The question is which shear strain between [001] and [110] gives PbO2 (rutile) a mean nearest-neighbour distance of 2.1656 Å, with a tolerance of 0.0005 Å. r2SCAN calculations in VASP 6.6.1 settle it. Only the settings 0, +1.5, +3 and +4.5 % are available for calculation, and no values in between can be run.

Starting at +4.5 %, the result is 2.1605 Å. The search began at the limit of the available settings, and the result there was too low. With only one direction left open, the next run took +1.5 % and returned 2.1698 Å. The last two runs, joined by a straight line, point to about +2.9 %. At +3 %, the nearest available setting, the result is 2.1656 Å. Since the result is within the tolerance, the search ends.